### Finding the biaxial strain in the (001) plane that gives Si3GeC6 (Cm) a target density

Here I determine, with PBE calculations in GPAW, the biaxial strain in the (001) plane at which Si3GeC6 (Cm) has a density of 3.940 g/cm³ within 0.010 g/cm³. Runs were possible only at -2, -1, 0, +1 and +2 %, so the answer is limited to these settings.

I start at 0 %, which gives 3.838 g/cm³. So far the result is too low, and stretching a crystal usually lowers its density. I therefore tried -1 % next and got 3.889 g/cm³. A linear estimate gives about -2.0 %. The nearest setting to that is -2 %, where the result is 3.940 g/cm³. This result is within the tolerance, which ends the search after three runs.